Out of 10 crystals that contain antimony, we look for one with a maximum zone-centre phonon frequency without LO shift of 652.1 cm⁻¹, within 10.0 cm⁻¹, and compute the maximum zone-centre phonon frequency without LO shift one candidate at a time with PBEsol in the unnamed plane-wave code.

Earlier calculations already give the mean nearest-neighbour distance of each candidate, so we list them here.

| candidate | mean nearest-neighbour distance (Å) |
|---|---|
| PtSnSb (Pmn2_1) | 2.65 |
| In4Sb3As (P-43m) | 2.73 |
| Zr2AlRh4Sb (R-3m) | 2.64 |
| Na2SrCdSb2 (Pmc2_1) | 3.07 |
| GaSbAsN (Pmm2) | 2.21 |
| GaAlSb2 (Pmn2_1) | 2.65 |
| AgSbS (Pnma) | 2.46 |
| In5Sb2P3 (Imm2) | 2.59 |
| MgSn2Sb2 (R-3m) | 2.96 |
| Ba2BiSbO6 (R-3) | 2.18 |

If we look at earlier results for crystals that contain antimony, a larger mean nearest-neighbour distance mostly comes with a lower maximum zone-centre phonon frequency without LO shift. We choose the next candidate with that in mind.

We try In4Sb3As first and find 191.4 cm⁻¹. Since we're below the target, we try Ba2BiSbO6, with its smaller mean nearest-neighbour distance of 2.18 Å. It gives 656.2 cm⁻¹. Here we find it: this is the crystal we are after.